The aim is to find, among 9 crystals that contain tellurium, one with a median optical transition energy of 3.808 eV within 0.030 eV. Candidates are calculated one by one using r2SCAN+D3(BJ) in VASP. Each candidate's band gap has already been calculated. The values are summarised in the table below.

| candidate | structure | band gap (eV) |
|---|---|---|
| Ga3SbTe4Se2 | Pm | 0.55 |
| SiSbTe2S | P1 | 0.87 |
| SbAs3Te4Se2 | Pm | 0.30 |
| Bi2TeSe2 | R-3m | 0.99 |
| Sc3SbTe4Se2 | Pm | 0.82 |
| Bi3SbTe4Se2 | Pm | 0.44 |
| Si2Sb2TeS5 | P1 | 1.09 |
| Si2Sb2Te3S3 | P1 | 0.93 |
| SiSbTe3 | R-3 | 0.74 |

The choice of candidate is guided by earlier results for crystals that contain tellurium: in these, the band gap and median optical transition energy mostly rise together, so a larger band gap points to a higher median optical transition energy. The calculation for Si2Sb2Te3S3, the first candidate, yields a median optical transition energy of 3.209 eV. As the value falls short of the target, a crystal with a larger band gap is chosen next. This is Si2Sb2TeS5, at 1.09 eV, and the result is 3.794 eV. That matches the target within the tolerance, and the search stops.